Si7GeSn4 (Cm): the strain along [010] under uniaxial stress at which a target uniaxial stress is reached

Sought is the strain along [010] under uniaxial stress at which Si7GeSn4 (Cm) has a uniaxial stress of 1.5 GPa (within 0.2 GPa). Calculations with PET-OMat-S in UPET 0.3.1 are used for this. Runs may be carried out at -2, -1, +1 and +2 %, and at no other settings.

The first run is made at +1 %, and 0.7 GPa is obtained.

It is known that more stretching needs more tensile stress. With the current value too low, the search was therefore moved to +2 %, which gave 1.4 GPa.

This result is accepted, as it falls within the tolerance of the target. The search required two runs.